## The elastic constant C11 of crystals of space group Pm-3n: a search for a wanted value

Using UPET 0.3.1 with PET-OMAD-S, we calculate the elastic constant C11 of 13 crystals of space group Pm-3n one at a time, until one reaches 215 GPa within 10 GPa. Before starting, it helps to recall the mean nearest-neighbour distance of the candidates, known from earlier calculations:

| candidate | mean nearest-neighbour distance (Å) |
|---|---|
| AgMo3 | 2.5624 |
| Cr3Si | 2.2986 |
| Mo3Ge | 2.5251 |
| Ti3Hg | 2.6342 |
| Ta3Al | 2.6501 |
| Zr3Au | 2.8030 |
| V3Au | 2.4736 |
| Al3Pt | 2.5432 |
| Ta3Pt | 2.6407 |
| Nb3Pt | 2.6417 |
| AlW3 | 2.5511 |
| Zr3Hg | 2.8391 |
| V3Pt | 2.4465 |

Earlier results for crystals of space group Pm-3n show that those with a larger mean nearest-neighbour distance mostly have a lower elastic constant C11. We use this to guide the choice of candidates.

1. The calculation for AgMo3 comes first and gives 406 GPa.
2. Since the value is too high, the next candidate should have a larger mean nearest-neighbour distance. We take Zr3Hg, with 2.8391 Å, which gives 213 GPa.

With this, the target of 215 GPa is met, and the search among the crystals ends.